Locating a target shear modulus within crystals that contain nitrogen

Objective: identify which of 12 crystals that contain nitrogen has a shear modulus of 95.39 GPa, within 4.00 GPa. The shear modulus is calculated for one candidate at a time with MACE-MPA-0 in MACE. Earlier calculations give the following values of formation energy for the candidates.

<table>
<tr><th>candidate</th><th>formation energy (eV/atom)</th></tr>
<tr><td>Mn2Ni3Pd3N2 (P4mm)</td><td>0.06</td></tr>
<tr><td>Ti2Nb3N5 (R-3m)</td><td>−1.30</td></tr>
<tr><td>Ti4V4CN7 (Amm2)</td><td>−1.34</td></tr>
<tr><td>V3InN4 (Pm-3m)</td><td>−0.39</td></tr>
<tr><td>Si3GeSn2N8 (Cc)</td><td>−0.50</td></tr>
<tr><td>ScAl6Ga4InN12 (P1)</td><td>−1.02</td></tr>
<tr><td>Zr3Ti3V2C4N4 (P2/m)</td><td>−1.18</td></tr>
<tr><td>AlIn2N3 (I-4m2)</td><td>−0.40</td></tr>
<tr><td>Sn3N4 (P31c)</td><td>0.24</td></tr>
<tr><td>AlN (Pa-3)</td><td>−1.09</td></tr>
<tr><td>Al4Ga4As5N3 (Pm)</td><td>−0.37</td></tr>
<tr><td>TiCrN2 (P2/m)</td><td>−1.09</td></tr>
</table>

The choice is guided by earlier results for crystals that contain nitrogen: in these, the shear modulus is mostly lower where the formation energy is higher. For Si3GeSn2N8, the first crystal calculated, the shear modulus comes out as 66.91 GPa. To raise the result, ScAl6Ga4InN12 is chosen, whose formation energy is lower (−1.02 eV/atom). Its value is 92.84 GPa. This is the crystal that was looked for. No further candidates are examined.